Out of 10 crystals of space group Pm-3m that contain arsenic, we want the one with a density of 5.792 g/cm³, within 0.100 g/cm³. Candidates are calculated in turn with PBE, using GPAW 26.7.0. For all candidates the mean atomic mass is known in advance:

```
candidate  mean atomic mass (u)
Al4As3P                      45
ScSn3As4                     88
Sn4SbAs3                    103
Sn4Sb3As                    114
GaAl3As4                     56
Ga3AlAs4                     67
Sr3BiAs                     109
Ca3AsN                       42
As                           75
Al4AsP3                      34
```

Among crystals of space group Pm-3m that contain arsenic, a higher mean atomic mass has mostly gone with a higher density in earlier results. That guides which candidate we try. The first calculation, for ScSn3As4, gives a density of 6.158 g/cm³. Too high, which points to a lower mean atomic mass. Ga3AlAs4, at 67 u, gives 5.728 g/cm³. The search stops with this crystal, since it is the one we were looking for.